Find the share of Cd replaced by Mg at which ZnCdO2 (P3m1) has a lattice parameter a of 3.348 Å, within 0.006 Å. The runs use r2SCAN+D3(BJ)-ATM in the unnamed plane-wave code. The available settings are limited to 0, 33.3, 66.7 and 100 %.

The first run, at 66.7 %, gives 3.306 Å.

The value is below the target, but one point gives no direction. A second run at 33.3 % gives 3.349 Å. Close enough to 3.348 Å, within the tolerance. Done.